We want to know at which share of S replaced by Se the density of SnS2 (CdI2 type) reaches 5.95 g/cm³, within 0.07 g/cm³. We answer this with PBE+D3(BJ) calculations in CP2K. Runs are available at 0, 16.7, 66.7, 83.3 and 100 % and at no other settings.

The search opens with a run at 16.7 %, which gives 4.76 g/cm³. That is below the target. To learn which way to go we need a second point, and at 0 % the result is 4.50 g/cm³. A straight line through the last two runs reaches the target at about 93 %. The nearest available setting is 100 %, which gives 5.94 g/cm³. The run at 100 % gives 5.94 g/cm³, which meets the target of 5.95 g/cm³. The search took three runs.